### Finding the share of C replaced by Ge that gives SiC (P6_3mc) a chosen lattice parameter a

Goal: find the share of C replaced by Ge at which the lattice parameter a of SiC (P6_3mc) equals 3.0732 Å to within 0.0400 Å. Method: PBE calculations in the unnamed plane-wave code. Only the following settings can be used in a run: 0, 50, 75 and 100 %.

The first run, at 50 %, gives 3.4706 Å. This is too high. One run does not show which direction to go, so a second run is made at 75 %. It gives 3.7493 Å. A linear estimate from the last two runs puts the target near 14 %. We use the closest available setting, 0 %. It gives 3.0941 Å. This meets the target: at 0 %, the result is 3.0941 Å.